We determine, with PBEsol in VASP, the biaxial strain in the (001) plane at which FeNi6Pd (P4/mmm) attains a volume per atom of 11.18 Å³ to within 0.02 Å³. Calculations are available only at 0, +1.5, +3 and +4.5 %.

At 0 %, the result is 11.05 Å³. The current value is too low, and stretching a crystal usually gives it more volume. The search therefore moves to +3 %, with 11.29 Å³. A linear estimate from the last two runs points to about +1.6 %. We run the nearest setting, +1.5 %, and obtain 11.18 Å³. This is within tolerance of the target, and no further runs are needed.